The transverse speed of sound of 15 crystals of space group Pnma is not yet known. One with 4.15 km/s, within 0.10 km/s, is wanted. They are calculated one at a time with PBEsol in VASP.

Known beforehand is the mean atomic mass of every candidate:

| candidate | mean atomic mass (u) |
|---|---|
| Sr2Sn | 97.98 |
| CoB | 34.87 |
| LuPtSi | 132.71 |
| Sr2Si | 67.78 |
| ZrPtSi | 104.80 |
| ScPdSi | 59.82 |
| PtSi | 111.58 |
| Sr2Pb | 127.48 |
| LiZnF3 | 25.86 |
| CaH2 | 14.03 |
| LaLuSe3 | 110.16 |
| TaPdSi | 105.15 |
| TiCu | 55.71 |
| BaBr2 | 99.05 |
| Sr2Ge | 82.62 |

For crystals of space group Pnma, earlier results link mean atomic mass and transverse speed of sound. A higher mean atomic mass usually comes with a lower transverse speed of sound. The next candidate is chosen on this basis. The first candidate is Sr2Sn. Its transverse speed of sound comes out at 1.82 km/s. The result is below the target, so a crystal with a lower mean atomic mass comes next. This is CaH2, with 14.03 u. Its result is 4.14 km/s. This is the crystal that was sought. The search ends.